We looked for a crystal among 13 films with (11-20) faces whose surface energy is 1.80 J/m², with a tolerance of 0.08 J/m². Each candidate was calculated in turn with PBE in Quantum ESPRESSO. We start from the mean nearest-neighbour distances of the candidates, which were calculated before:

```
candidate         crystal structure    film  mean nearest-neighbour distance (Å)
YSc2AlN4(11-20)                 R3m   8.0 Å                                2.029
Sc2Te2Se(11-20)               P-6m2   6.5 Å                                2.716
ScAlGaN3(11-20)                P3m1   4.6 Å                                1.983
In2SbP(11-20)                   R3m   8.9 Å                                2.638
GaIn2SbP2(11-20)               P3m1   4.3 Å                                2.484
Pb2TeS(11-20)                  R-3m   4.4 Å                                2.814
Ti4InSbC2(11-20)              P-6m2   6.4 Å                                2.254
AlIn2AsP2(11-20)               P3m1   4.2 Å                                2.441
InBP2(11-20)                    R3m   7.4 Å                                2.096
BP(11-20)                  wurtzite   4.8 Å                                1.902
CaCuP(11-20)               P6_3/mmc   4.0 Å                                2.427
ZnCd(11-20)                 WC type  10.2 Å                                2.789
Sc2SeC(11-20)                  P3m1   5.7 Å                                2.193
```

Previous results for films with (11-20) faces suggest that the mean nearest-neighbour distance and the surface energy tend to move in opposite directions: a larger mean nearest-neighbour distance mostly means a lower surface energy. We let this guide our choice. For Pb2TeS(11-20), our first candidate, we get a surface energy of 0.16 J/m². The result is too low. Ti4InSbC2(11-20), with a mean nearest-neighbour distance of 2.254 Å, is a candidate with a smaller mean nearest-neighbour distance, and it gives 1.82 J/m². This matches 1.80 J/m² within the tolerance, so the search is over.